Finding the biaxial strain in the (0001) plane that gives WMoSe4 (P-6m2) the band gap we want

We want the biaxial strain in the (0001) plane at which the band gap of WMoSe4 (P-6m2) reaches 0.728 eV, within 0.030 eV, and we find it with GFN1-xTB calculations in tblite 0.8.0. The settings we can actually compute are 0, +1.2, +2.4 and +3.6 %, and that is the full list.

Our first try is at 0 %, and it comes out at 1.104 eV.

Starting at an end of the range, we get a value that is too high. That leaves one direction to search in. +2.4 % comes next and gives 0.716 eV.

We now hit 0.728 eV within the tolerance, which finishes the search after two runs.

Interpolating between our runs, exactly 0.728 eV lies at about +2.33 %.